# Matching a target minimum direct gap within a set of crystals that contain oxygen

This search examines 9 crystals that contain oxygen for a minimum direct gap of 4.0 eV, with a tolerance of 0.1 eV. Each candidate is calculated individually with PBE+U, using VASP. All structures were first relaxed using LDA, and the present calculations were performed on these relaxed structures.

The mean atomic mass of each candidate is already known and is listed below.

```
candidate      structure  mean atomic mass (u)
Li8SnO6           P6_3cm                  18.0
SrCaTi4Sn2O12     I4/mmm                  37.4
Li8SiO6           P6_3cm                  12.0
Sc2TiGeO6             R3                  30.6
SrCaTi4Pb2O12     I4/mmm                  46.3
Li8TiO6           P6_3cm                  13.3
ZnO             wurtzite                  40.7
Li8GeO6           P6_3cm                  14.9
Ba2SrCaTi4O12     I4/mmm                  39.3
```

Earlier results for crystals that contain oxygen show that those with a higher mean atomic mass mostly have a smaller minimum direct gap. This guides the choice of candidates.

1. The first candidate is SrCaTi4Sn2O12, with a calculated minimum direct gap of 1.8 eV.
2. As the result falls short of the target, the next candidate should have a lower mean atomic mass. Li8TiO6, at 13.3 u, is chosen and yields 4.5 eV.
3. The last two results, joined by a straight line, point to a mean atomic mass of about 17.8 u. Calculation for the nearest remaining candidate, Li8SnO6 with 18.0 u, returns 2.6 eV.
4. Drawing a straight line through the two most recent results, one expects the target at a mean atomic mass of roughly 14.5 u. Among those left, Li8GeO6 (14.9 u) is nearest, and its result is 4.0 eV.

The search among the crystals is therefore complete, with this crystal meeting the target of 4.0 eV.